Tuning the minimum direct gap of BN (single layer) by biaxial strain in its plane

At which biaxial strain in its plane does the minimum direct gap of BN (single layer) reach 4.633 eV, within 0.010 eV? This is answered here by calculations with LDA in SIESTA. For reference, the available settings are -1.5, -0.75, 0, +0.75 and +1.5 %, and no others.

We begin at 0 %, which gives 4.514 eV. That lies too low. To see how the value responds, a second run follows at -0.75 %, giving 4.571 eV. A straight line through the last two runs reaches the target at about -1.57 %. The nearest available setting is -1.5 %, which gives 4.628 eV. The value is now close enough to 4.633 eV, and the search ends after three runs.